**Selecting from crystals of space group P-3m1 by maximum zone-centre phonon frequency without LO shift**

This section looks for a crystal among 12 crystals of space group P-3m1 whose maximum zone-centre phonon frequency without LO shift is 326.07 cm⁻¹, within 30.00 cm⁻¹. Candidates are calculated one after another with MACE-MPA-0 in MACE 0.3.16.

From earlier calculations, the candidates have the following values of the mean nearest-neighbour distance.

```
candidate   mean nearest-neighbour distance (Å)
Li6I3N                                   2.4951
LaLu2YO6                                 2.2094
Ca3HfTi2O9                               2.0748
BaSr2Sn3O9                               2.2230
Ba3Ta2PbO9                               2.1999
LaYAl2O6                                 1.9599
Al2O3                                    1.8732
CdSnPb4Te6                               3.2030
Sc2O3                                    2.1160
NiPdBi2                                  2.7487
SrHfAl2O6                                1.9296
Al3Ir2                                   2.5244
```

For crystals of space group P-3m1, earlier results suggest that the maximum zone-centre phonon frequency without LO shift is mostly lower where the mean nearest-neighbour distance is larger. Candidates are chosen with this in mind. For Li6I3N, the first candidate, the result is 653.68 cm⁻¹. That is too high, so a crystal with a larger mean nearest-neighbour distance comes next: NiPdBi2, with 2.7487 Å. It gives 161.32 cm⁻¹. Following a straight line through the previous two results, a mean nearest-neighbour distance of about 2.6638 Å should hit the target. The candidate nearest to that is Al3Ir2 (2.5244 Å), giving 339.65 cm⁻¹. That makes it the crystal sought, and the search stops after three runs.